Calculations with LDA in CP2K 2026.2 search 8 crystals that contain nickel for a mean nearest-neighbour distance of 2.58 Å, within 0.01 Å. One candidate is calculated at a time.

The table below gives the known mean atomic mass of every candidate.

| candidate | structure | mean atomic mass (u) |
|---|---|---|
| CoNiO2 | R-3m | 37.41 |
| Ni3Sb | Cu3Au type | 74.46 |
| Al4CoNi3Si4 | Cm | 37.94 |
| MgNiP | half-Heusler | 37.99 |
| NiSi2 | fluorite | 38.29 |
| CoNi3Si8 | Pmmm | 38.31 |
| TlNi3Te3 | P6_3/m | 109.04 |
| Ni3Si2Ge | Pmm2 | 50.81 |

Among crystals that contain nickel, a higher mean atomic mass mostly goes with a larger mean nearest-neighbour distance, according to earlier results. The search made use of this. The search begins with CoNi3Si8, which gives 2.28 Å. The value is too low. The search moves to a higher mean atomic mass. Ni3Sb, with 74.46 u, gives 2.59 Å. The crystal meets the condition. The search took two runs.